Finding the biaxial strain in its plane at which HfO2 (single layer) reaches a target film height

At which biaxial strain in its plane does the film height of HfO2 (single layer) reach 1.94 Å, within 0.01 Å? This question is answered by calculations with PBEsol in GPAW 26.7.0. Calculations can be carried out only at the following settings: -1.2, 0, +1.2 and +2.4 %.

A first calculation is made at +2.4 %. The result is 1.86 Å. An extreme setting was tried first. Its result falls short of the target, which leaves settings on one side only. Next: 0 %, with 1.94 Å. Since this is within the tolerance, the search is complete.